At which biaxial strain in the (111) plane does the density of InAs (rock salt) come to 7.10 g/cm³, within 0.01 g/cm³? LDA calculations in GPAW were used to find out. The calculations could be set up at -0.8, 0, +0.8 and +1.6 % and at no other settings.

The search started at 0 %, which gave 7.20 g/cm³.
It was known that stretching a crystal usually lowers its density. As the current value was too high, the search moved to +1.6 %, which gave 7.10 g/cm³.
This satisfied the target value, 7.10 g/cm³, within the tolerance. The search was stopped after two runs.